We want to find the biaxial strain in the (001) plane at which the volume per atom of NiCu2 (I4/mmm) reaches 11.59 Å³, within 0.01 Å³. We answer this with calculations using PBE in VASP. Only the following settings are possible for the runs: -0.8, 0, +0.8 and +1.6 %.

We start at 0 %. The result is 11.54 Å³. The result was too low, so the setting had to change. From physics, stretching a crystal usually gives it more volume. This points to +0.8 %, which gave 11.59 Å³. This result is within the tolerance. The search took two runs in total.